Using PBEsol in VASP 6.6.1, we look for a crystal with a density of 7.11 g/cm³, within 0.20 g/cm³, among 12 crystals that contain fluorine. The candidates are calculated one by one.

The table below lists the mean atomic mass of each candidate, which is already known.

| candidate | structure | mean atomic mass (u) |
|---|---|---|
| NiF3 | R-3 | 28.9 |
| SiPbN2F2 | Cmmm | 50.2 |
| LiTlGeF6 | F-43m | 44.2 |
| Al2Cl5F | I4/mmm | 31.3 |
| Rb2KScF6 | Fm-3m | 36.9 |
| Tl6SiGeF14 | Cmmm | 72.4 |
| RbYF4 | R-3m | 41.7 |
| SrEuNF | R3m | 68.1 |
| KNbF6 | P4_2/mcm | 30.7 |
| Na4Br3F | Pm-3m | 43.8 |
| NaNF6 | Fm-3m | 18.9 |
| KAuF6 | R-3m | 43.8 |

Earlier results tell us something useful here: among crystals that contain fluorine, the density is mostly higher when the mean atomic mass is higher. The choice of candidates follows this trend. We start with SrEuNF. Its density is 6.46 g/cm³. We need a higher result, which points to a higher mean atomic mass. Tl6SiGeF14, with 72.4 u, gives 7.23 g/cm³. This is within the tolerance, so this crystal is the one we were looking for.